The question is which biaxial strain in the (001) plane brings the volume per atom of Al3InN4 (Pm) to 12.36 Å³, within 0.04 Å³. It is answered by PBE calculations carried out with VASP. Runs are available at 0, +1.5, +3 and +4.5 % and at no intermediate or further settings.

Starting at +4.5 %, the calculated value is 12.60 Å³.

Because stretching a crystal usually gives it more volume, a value that is too high indicates which side to search. The next setting was +3 %, and the result was 12.35 Å³.

This meets the target within the tolerance. The search stops here, with two runs made in total.

The interpolated setting that gives exactly 12.36 Å³ is about +3.06 %.